Screening crystals that contain phosphorus by effective hole mass

We searched 16 crystals that contain phosphorus for one with an effective hole mass of 0.140 mₑ, within 0.010 mₑ, computing the effective hole mass of each candidate in turn with LDA in CP2K.

From earlier calculations, the candidates have the following values of minimum direct gap.

\begin{tabular}{lrr}
\hline
candidate & structure & minimum direct gap (eV) \\
\hline
Al2GaInP4 & Cm & 1.657 \\
Al2InP3 & I-4m2 & 1.669 \\
GaP & wurtzite & 1.262 \\
Al3As2P & Imm2 & 1.576 \\
Al5SbAs2P2 & R3m & 0.786 \\
AlP & zinc blende & 3.233 \\
B4AsP3 & Amm2 & 1.309 \\
YAlGa2P4 & Pm & 1.134 \\
GaIn2P3 & Cm & 0.633 \\
InBPN & P-6m2 & 0.827 \\
GaB2P3 & Imm2 & 0.648 \\
Al5As2P3 & I-4m2 & 1.540 \\
AlIn4AsP4 & Imm2 & 0.666 \\
InB5P3N3 & Amm2 & 0.300 \\
Al3AsP2 & Cm & 1.900 \\
MgGeAsP & I2\_12\_12\_1 & 1.248 \\
\hline
\end{tabular}

Among crystals that contain phosphorus, a larger minimum direct gap has mostly gone with a larger effective hole mass in earlier results, and this guides which candidate to try.

We started with Al3AsP2, which gives 0.412 mₑ. The result exceeds the target, so the next choice was AlIn4AsP4, with its smaller minimum direct gap of 0.666 eV. It gives 0.139 mₑ. That is close enough to the target, 0.140 mₑ, and the search ends with this crystal after two runs.